To settle which shear strain between [001] and [010] yields a mean nearest-neighbour distance of 2.477 Å for TiRuSi (Pnma), within 0.001 Å, a series of PBE calculations was run in VASP. Because runs can only be performed at 0, +1.5, +3 and +4.5 %, the question comes down to choosing among these settings.

To begin with, a run at 0 % gives 2.499 Å. The search began at the edge of the range, where the result turned out too high. That narrowed the options to settings on one side only, and the following run, with +1.5 %, gives 2.491 Å. A linear estimate from the last two runs points to roughly +4.1 %, so the next run uses the nearest available setting, +4.5 %, and yields 2.476 Å. This result is close enough to the target of 2.477 Å, and the search stops.